Which of the crystals of space group P6_3mc has the longitudinal speed of sound we need

To find which of 10 crystals of space group P6_3mc has a longitudinal speed of sound within 0.300 km/s of 2.502 km/s, I calculated the candidates in turn with PET-OMat-S, using UPET.

The table below lists the mean nearest-neighbour distance of each candidate, which I took from earlier calculations.

| candidate | mean nearest-neighbour distance (Å) |
|---|---|
| Cs3K3ZnSe4 | 3.034 |
| SiPb3 | 2.797 |
| NbSiC2 | 1.970 |
| ScAlAu | 2.720 |
| SiC | 1.894 |
| ScGa2N3 | 1.993 |
| VSiC2 | 1.915 |
| FeBC | 1.754 |
| TaGaC2 | 2.043 |
| TaSiC2 | 1.968 |

The choice was guided by earlier results on crystals of space group P6_3mc: those with a larger mean nearest-neighbour distance mostly have a lower longitudinal speed of sound.

I began with SiC and found a longitudinal speed of sound of 12.037 km/s. The result exceeded the target, and a candidate with a larger mean nearest-neighbour distance was chosen, Cs3K3ZnSe4 at 3.034 Å. This gave 2.626 km/s. So this is the crystal I was looking for, and I stopped after two runs.